**Finding the biaxial strain in the (100) plane that gives P2Se5 (Fdd2) a chosen minimum direct gap**

For P2Se5 (Fdd2), we search for the biaxial strain in the (100) plane that gives a minimum direct gap of 1.271 eV within 0.002 eV. The calculations use HSE06 in VASP. A relaxation with PBEsol provides the crystal structures used here. Only the settings -2.4, -1.2, 0, +1.2 and +2.4 % are open to calculation.

The first run, at 0 %, gives 1.292 eV. To find the direction from a value that is too high, we add a run at +2.4 %, which yields 1.353 eV.

Drawing a straight line through the last two results, we expect the target at about -0.8 %. The nearest setting, -1.2 %, yields 1.271 eV. The value falls within the tolerance, and the search concludes here.